## Identifying a crystal with the target elastic constant C12 among crystals with the spinel structure

We search 9 crystals with the spinel structure for an elastic constant C12 of 54 GPa, within 5 GPa, with one SevenNet-l3i5 calculation in SevenNet per candidate. The table lists the formation energy of each candidate from previous calculations.

```
candidate  formation energy (eV/atom)
Mn2NiSe4                      −0.3866
MgAl2O4                       −2.9832
Mn2NiTe4                      −0.1648
MgAl2Se4                      −0.9526
ZnIn2O4                       −1.5199
Ti2FeS4                       −1.0602
ZnAl2O4                       −2.6331
Cu2SnO4                       −0.8265
ZnGa2O4                       −1.7770
```

Among crystals with the spinel structure, a higher formation energy has mostly gone with a lower elastic constant C12 in earlier results. The choice is guided by this. The search begins with Ti2FeS4, with an elastic constant C12 of 91 GPa. A higher formation energy should lower the result, so Mn2NiTe4 (−0.1648 eV/atom) is calculated next, giving 32 GPa. The straight line through the last two results reaches the target near a formation energy of −0.4987 eV/atom. The nearest candidate left is Mn2NiSe4 (−0.3866 eV/atom), with 0 GPa. The result for Mn2NiSe4 moved away from the target, against the rule of thumb, so the formation energy is not all that counts. The search continues. Being too low, the result calls for a lower formation energy. MgAl2Se4, with −0.9526 eV/atom, gives 57 GPa. It is thus the crystal sought, identified after four runs.